Calculations with rev-vdW-DF2, performed in VASP, are used to determine the pressure at which SnPbTeSe (Pmn2_1) attains a mean nearest-neighbour distance of 2.88 Å, within 0.01 Å. The admissible settings for a run are limited to 0, 1.5, 3 and 6 GPa.

At 0 GPa, the first run yields 2.92 Å. At this stage the result was too high. It is known that pressure usually brings the atoms closer together. Accordingly, the search moved to 3 GPa, where the calculated value was 2.90 Å.

The straight line through the two most recent points crosses the target at about 6.0 GPa. A run at 6 GPa, the nearest available setting, gives 2.87 Å. With 2.87 Å at 6 GPa, the target is met after three runs.